Which value of the biaxial strain in the (10-10) plane brings YScInN3 (P3m1) to the wanted electronic permittivity

I wanted to find the biaxial strain in the (10-10) plane at which YScInN3 (P3m1) has an electronic permittivity of 9.338 (tolerance 0.008), so I ran VASP with PBEsol at several settings. Runs are possible only at -1.6, -0.8, 0, +0.8 and +1.6 %.

My first run, at 0 %, gave 9.397. Since the value was too high and one run says nothing about the direction, I checked +1.6 % too and found 9.492. The last two runs, joined by a straight line, point to about −0.99 %. I went with −0.8 %, the closest I could do, which gave 9.361. I was heading the right way but hadn't reached the target, so I tried −1.6 % next. The result was 9.336. This meets the target of 9.338 within the tolerance, and I ended the search after four runs. From an interpolation between the runs, I'd put the point of exactly 9.338 at roughly −1.536 %.